The target is a density of 7.71 g/cm³ for Ni4SiGe3 (Pm), within 0.01 g/cm³. We calculate with r2SCAN in VASP 6.6.1 to locate the biaxial strain in the (010) plane that gives it. Runs are available at -1.5, 0, +1.5 and +3 % and at no other setting.

Our first run uses -1.5 % and returns 7.81 g/cm³. With the value too high, the study turns to the side that the physics favours, because stretching a crystal usually lowers its density. It runs +1.5 % and obtains 7.63 g/cm³.

Drawing a straight line through the last two results places the target near +0.2 %. We take 0 %, the nearest setting we can use, and obtain 7.71 g/cm³. This falls inside the tolerance, and no further run is needed.